Tuning the Fermi velocity of NbC (rock salt) by biaxial strain in the (111) plane

At which biaxial strain in the (111) plane does the Fermi velocity of NbC (rock salt) come to 7.993 ×10⁵ m/s, within 0.010 ×10⁵ m/s? The question is addressed by calculations with PBEsol, carried out in VASP. Because the runs were restricted to -0.8, 0, +0.8 and +1.6 %, intermediate settings are not considered here.

A first calculation is made at 0 % and gives 8.246 ×10⁵ m/s. A second run at +0.8 % serves to find the direction, as the first value is too high. This run yields 8.121 ×10⁵ m/s. A straight line through the last two runs reaches the target at about +1.62 %. The nearest available setting is +1.6 %, which gives 7.999 ×10⁵ m/s. In total three runs were needed, as this result falls within the tolerance.